This study seeks the shear strain between [0001] and [1-100] that brings the minimum optical phonon frequency of NaCrSe2 (R-3m) to 103.31 cm⁻¹, within 1.00 cm⁻¹, by means of PBEsol calculations with GPAW 26.7.0. The available runs are restricted to settings of 0, +1.5, +3 and +4.5 %.

A first calculation is made at +1.5 %, giving 118.56 cm⁻¹. The first value is above the target, and a single point cannot show the trend. A run at 0 % therefore follows, giving 125.52 cm⁻¹.

A linear estimate based on the last two runs places the target near +4.8 %. The closest available setting is +4.5 %, which yields 103.55 cm⁻¹. This value lies within the tolerance, and the search therefore ends after three runs.